**Which of the crystals of space group Ama2 has the wanted formation energy**

We want a crystal with a formation energy of -0.202 eV/atom, to within 0.040 eV/atom, from a list of 13 crystals of space group Ama2. The calculations, with SevenNet-l3i5 in SevenNet, go one candidate at a time.

The mean atomic mass of every candidate is already known and is listed in the table below.

```
candidate   mean atomic mass (u)
CdAg2SnS4                  71.89
Zn2SiGeAs4                 66.40
GaCuHg2S4                  82.84
Cu2HgSnTe4                119.60
Mg6BiSbAs2                 62.64
CdCu2GeTe4                102.82
AuPd2Sn                   132.13
CdCu2SnTe4                108.58
TaNbN2                     75.47
ZnAg2SnS4                  66.01
WMo                       139.90
Mn2FeSn                    71.11
SiO2                       20.03
```

Among crystals of space group Ama2, a higher mean atomic mass has mostly gone together with a higher formation energy in earlier results, and the search makes use of this.

The first candidate is Cu2HgSnTe4, whose formation energy comes out at -0.156 eV/atom.

Too high, so we move to a lower mean atomic mass. The choice is CdCu2GeTe4, whose mean atomic mass is 102.82 u, and its result is -0.181 eV/atom.

With this, the target of -0.202 eV/atom is met within the tolerance, and the search among the crystals is over.